Question: what strain along [110] under uniaxial stress gives ZrSO (P4/nmm) a minimum direct gap of 0.620 eV, within 0.005 eV? Runs at several settings with PBEsol in Elk answer it. Possible runs are restricted to the settings 0, +1, +2 and +3 %.

The first run, at 0 %, gives 0.593 eV.

Next run: +1 %, which gives 0.621 eV. It was chosen because the first run used a setting at one end of the range and gave too low a value, so all remaining candidates lie on one side. Since this lies within the tolerance, the setting is accepted and the search ends.